Which of these 9 crystals of three elements has an effective electron mass of 0.28 mₑ, within 0.01 mₑ? We calculate the effective electron mass one candidate at a time with AM05 in SIESTA.

Earlier calculations provide the minimum direct gap for every candidate, listed in the following table.

```
candidate,structure,minimum direct gap (eV)
HfSnO4,Cmmm,1.93
Na8SeS3,Pm-3m,2.43
InBN2,P3m1,0.79
Zn2CdS3,P3m1,1.63
Mg3AsP,Cmme,0.58
LaTaO4,P-4m2,2.47
Li8SeS3,Pm-3m,3.10
Sr4IBr7,Cm,4.35
MgZnO2,P4/mmm,2.80
```

Earlier results for crystals of three elements show that those with a larger minimum direct gap mostly have a larger effective electron mass. We use this to choose the next candidate.

For Mg3AsP, the first candidate, the effective electron mass is 0.11 mₑ.

Too low, which points to a larger minimum direct gap. Zn2CdS3, at 1.63 eV, gives 0.15 mₑ.

Below the target, so a larger minimum direct gap is next: Na8SeS3 with 2.43 eV. Result: 0.28 mₑ.

This is the crystal we were after, found after three runs.